## Searching crystals of three elements for a target band gap

Using G0W0@r2SCAN in VASP, I calculate the band gap of 12 crystals of three elements one at a time until one gives 4.310 eV within 0.200 eV. All structures come from an earlier relaxation with r2SCAN.

Below, the candidates are listed with their known mean atomic mass.

| candidate | mean atomic mass (u) |
|---|---|
| BeGeAs2 (I-42d) | 58 |
| TiNiGe (half-Heusler) | 60 |
| Li2ZrF6 (P-31m) | 24 |
| MgBeSe2 (P-4m2) | 48 |
| BaSr5O6 (P-62m) | 56 |
| AlGa2Sb3 (I-4m2) | 89 |
| TaBiO4 (P2/c) | 76 |
| PtSnSe4 (Imma) | 105 |
| BeCd3Se4 (P-43m) | 83 |
| TlPbI3 (Pnma) | 158 |
| Al2Ga3N5 (Imm2) | 33 |
| Ca2ZnO3 (P-3m1) | 32 |

For crystals of three elements, a higher mean atomic mass has mostly gone with a smaller band gap in earlier results, and this guided my choice.

I start with PtSnSe4, whose band gap comes out at 1.083 eV. That is too low, so I take a crystal with a lower mean atomic mass next: TiNiGe, with 60 u. It gives 0.859 eV. The result for TiNiGe moved away from the target, against the rule of thumb, so the mean atomic mass is not all that counts. I continue the search. To bring the value up, I pick Li2ZrF6, with a lower mean atomic mass (24 u), and get 11.091 eV. A straight line through the last two results puts the target at a mean atomic mass of about 48 u. Of the remaining candidates, MgBeSe2 comes nearest (48 u), and it gives 4.284 eV. This is the crystal I was looking for.